Goal: find which of 11 crystals that contain boron has a volume per atom of 11.9 Å³, within 0.3 Å³. Candidates are calculated one at a time with PBEsol in the unnamed plane-wave code.

The candidates and their known mean atomic masses are listed below.

| candidate | mean atomic mass (u) |
|---|---|
| TaNb3B4 (Pm-3m) | 63 |
| GaB2As3 (P3m1) | 53 |
| MgAl3B8 (C2/m) | 16 |
| ZrB (rock salt) | 51 |
| CeBC (I4mm) | 54 |
| Al2GaTlBAs5 (R3m) | 71 |
| NdAl2BO6 (R32) | 31 |
| Ta4BC (I422) | 124 |
| YNiBC (P4/nmm) | 43 |
| CoW2B2 (Immm) | 90 |
| FeNi3B4 (Amm2) | 34 |

Among crystals that contain boron, a higher mean atomic mass has mostly gone with a larger volume per atom in earlier results, and the choice follows this.

1. Run 1, Al2GaTlBAs5: 22.2 Å³.
2. Too high. We move to a lower mean atomic mass and take MgAl3B8 (16 u), which gives 8.6 Å³.
3. A straight line through the last two results meets the target at a mean atomic mass of about 29 u, so we calculate NdAl2BO6, the nearest remaining at 31 u, and get 9.7 Å³.
4. Linear estimate from the last two results: mean atomic mass about 61 u. Nearest remaining: TaNb3B4, with 63 u, giving 11.9 Å³.

This is the crystal that was looked for, and the search ends.